A search was made for the share of Pb replaced by Ba that brought the density of Pb2SO5 (C2/m) to 6.539 g/cm³, within 0.100 g/cm³, using calculations with PBE in Quantum ESPRESSO. Runs were possible only at the following settings: 0, 25, 50, 75 and 100 %.

The first run, at 50 %, gave 5.318 g/cm³. The result fell short of the target. With only one run, the direction of change was not yet known, so a further run was made at 25 %, which gave 5.897 g/cm³. Since the last step had not gone far enough, the next run was made beyond it, at 0 %, yielding 6.583 g/cm³. This met the target of 6.539 g/cm³ within the tolerance, and no further runs were made. Interpolated between the runs, a value of exactly 6.539 g/cm³ corresponded to about 1.6 %.

The table below lists each of these runs in the order in which it was performed.

| share replaced (%) | density (g/cm³) |
|---|---|
| 50 | 5.318 |
| 25 | 5.897 |
| 0 | 6.583 |